Screening crystals of space group R3m for a given minimum direct gap

The question is which of 12 crystals of space group R3m has a minimum direct gap within 0.200 eV of 4.601 eV. Calculations with PBE+D3(BJ) in Quantum ESPRESSO are made for one candidate after another.

Earlier calculations provide the mean nearest-neighbour distance of the candidates. The following table summarises them.

```
candidate,mean nearest-neighbour distance (Å)
AlGaO3,1.8591
RbNaBr2O8,1.8405
NaHS,1.7546
GaSe,2.4592
RbNaCl2O8,1.6969
KClO3,1.7791
BiSb3Te4Se2,2.9849
In2PBr,2.7105
KS3Cl,2.4507
CdZnS2,2.3766
RbNaI2O8,1.9188
InSbSe3,2.7692
```

For crystals of space group R3m, earlier results link mean nearest-neighbour distance and minimum direct gap. Those with a larger mean nearest-neighbour distance mostly have a smaller minimum direct gap. This relation guides the choice. RbNaI2O8 is calculated first. The result is 2.435 eV. Being below the target, this calls for a candidate with a smaller mean nearest-neighbour distance. RbNaCl2O8, at 1.6969 Å, gives 4.532 eV. The result meets the target of 4.601 eV within the tolerance. This crystal is the one sought, and the search ends after two runs.